At which pressure does the lattice parameter a of Li3Sb (Fm-3m) come to 6.5002 Å? The tolerance is 0.0300 Å. To answer this, I ran PBE calculations in SIESTA 5.4.2. The calculations can only be done at 0, 3, 6 and 9 GPa.

The first run, at 0 GPa, gives 6.5724 Å. So far the result is too high. Since pressure usually shortens the lattice parameters, the next setting should be 6 GPa. The run with 6 GPa gives 6.2759 Å.

The runs at 0 GPa and 6 GPa enclose the target. The setting 3 GPa lies between them. There the result is 6.4019 Å. The settings 0 GPa and 3 GPa are neighbours. The target of 6.5002 Å lies between their results. Neither result is within the tolerance. The closest one is 0 GPa, with 6.5724 Å. A straight line between the two results reaches the target at about 1.3 GPa.

The following table gives each run in the order of calculation.

| pressure (GPa) | a (Å) |
|---|---|
| 0 | 6.5724 |
| 6 | 6.2759 |
| 3 | 6.4019 |